The question considered is which pressure brings the mean nearest-neighbour distance of Ga2PN (P-4m2) to 2.1008 Å, with a tolerance of 0.0020 Å. It is answered by PBE calculations in the unnamed plane-wave code. Results exist for the settings 0, 2, 4 and 8 GPa only. Intermediate settings were not computed.

A first calculation at 2 GPa gives 2.1138 Å.

As pressure usually brings the atoms closer together, and the value obtained so far was too high, the search continued with 4 GPa. The result was 2.1017 Å.

The result is close enough to 2.1008 Å, so no further runs are needed. The search took two runs.